Tuning the density of Sc2GaN3 (Immm) by strain along [100] under uniaxial stress

The question is which strain along [100] under uniaxial stress gives Sc2GaN3 (Immm) a density of 5.12 g/cm³, allowing a deviation of 0.01 g/cm³. I answer it with VASP, at the PBEsol level. Calculations can be done at 0, +1.2, +2.4 and +3.6 % and at no other settings.

The first run, at 0 %, gives 5.23 g/cm³.

So far the result is too high. It is known that stretching a crystal usually lowers its density. This points me to +2.4 %, and that run gives 5.16 g/cm³.

The linear estimate through the last two points is +3.8 %. Taking the nearest available setting, +3.6 %, I obtain 5.12 g/cm³.

This meets the target of 5.12 g/cm³ within the tolerance, so no further run is needed.